Selection of a crystal with a given density of states near the Fermi level from crystals of space group Fm-3m

It is to be determined which of 13 crystals of space group Fm-3m reaches a density of states near the Fermi level of 1.20 states/eV per atom, with a tolerance of 0.04 states/eV per atom. The calculations are run one candidate at a time in SIESTA 5.4.2, with vdW-DF-cx. The volume per atom of each candidate, known from earlier calculations, is listed in the table below.

```
candidate  volume per atom (Å³)
BaSrNb2O6                  13.4
Cs2AgPdF6                  16.9
Rb2AgPdF6                  16.2
Rb2WCl6                    26.3
BaCaNb2O6                  13.3
LaSc3                      26.3
BaNb2PbO6                  13.5
K2AgPdF6                   15.9
Na2AgPdF6                  15.5
Li3La                      26.1
RbW2O6                     13.2
LaMg3                      26.1
Zn6Mo                      15.4
```

Previous calculations on crystals of space group Fm-3m mostly show a higher density of states near the Fermi level for those with a larger volume per atom. The search was guided accordingly.

A first calculation for Rb2AgPdF6 yields 0.38 states/eV per atom. The value lies below the target, and a candidate with a larger volume per atom is taken: Rb2WCl6 (26.3 Å³), which gives 1.18 states/eV per atom. The target of 1.20 states/eV per atom is met within the tolerance, so this crystal is the one that was looked for.